The target is a minimum direct gap of 2.473 eV for Hf3TiO8 (P2/m), to within 0.009 eV. The setting varied is pressure, and each run uses WC in FLEUR. Structural relaxation preceded these calculations and was done with r2SCAN. Of all possible settings, only 0, 1.5, 3 and 6 GPa are covered by calculations.

The search begins at 6 GPa, with a result of 2.491 eV. Too high a value at the very first setting, which lies at one end of the range, leaves settings on one side only. Of these, 3 GPa is tried next and gives 2.446 eV. No setting meets the target. Neighbouring settings 3 GPa and 6 GPa give results on either side of 2.473 eV, both outside the tolerance. Of the two, 6 GPa comes closest with 2.491 eV, and a linear interpolation places the target at about 4.8 GPa.